Worked solution: a target Fermi velocity among crystals of two elements

Problem: which of 13 crystals of two elements has a Fermi velocity of 3.5 ×10⁵ m/s, within 0.4 ×10⁵ m/s? I calculate the Fermi velocity with PBE in ABINIT, one candidate at a time.

From earlier calculations, the candidates have the following mean nearest-neighbour distances.

```
candidate,structure,mean nearest-neighbour distance (Å)
SiPb,I-4m2,2.9088
AlRu,CsCl type,2.6023
Al2Cd,I4/mmm,2.8911
CoPd,WC type,2.6385
CuPt,WC type,2.6898
TaAl,P-3m1,2.8298
AlAg,P-3m1,2.7718
InCd,R-3m,3.2530
FeCo,CsCl type,2.4665
SiSn,I-4m2,2.7995
Mo3Si,Fm-3m,2.6844
HfH2,fluorite,2.0466
LiAu,NiAs type,2.6921
```

Earlier results for crystals of two elements show that those with a larger mean nearest-neighbour distance mostly have a higher Fermi velocity. I use this to choose the next candidate. My first choice is AlAg, which gives 8.8 ×10⁵ m/s. The value is too high, so the next candidate is FeCo, with a smaller mean nearest-neighbour distance of 2.4665 Å. It yields 3.7 ×10⁵ m/s. This crystal meets the requirement, and the search ends.